Aim: find which of 9 sheets that contain titanium has a work function of 5.34 eV, within 0.06 eV. The work function is calculated with rev-vdW-DF2 in CP2K 2026.2, one candidate at a time.

Table: mean nearest-neighbour distance for each candidate, from earlier calculations.

| candidate | form | mean nearest-neighbour distance (Å) |
|---|---|---|
| TiSnSe2S2 | single layer | 2.54 |
| ZrTiPTe2 | single layer | 2.67 |
| Hf3TiTe8 | single layer | 2.85 |
| TiSnS4 | 2 layers | 2.47 |
| TiReSe4 | single layer | 2.53 |
| TiS2 | single layer | 2.42 |
| HfTiPTe2 | single layer | 2.66 |
| TiSnPTe2 | single layer | 2.73 |
| Ti2W2Te7S | single layer | 2.68 |

Earlier data on sheets that contain titanium: mean nearest-neighbour distance and work function mostly move in opposite directions. So a larger mean nearest-neighbour distance points to a smaller work function. This guides the selection.

Run 1 is for ZrTiPTe2. It gives 4.55 eV. The last result is too low, so the search moves to a smaller mean nearest-neighbour distance. TiReSe4 (2.53 Å) gives 5.33 eV. This is the crystal we were looking for. No further candidate is needed.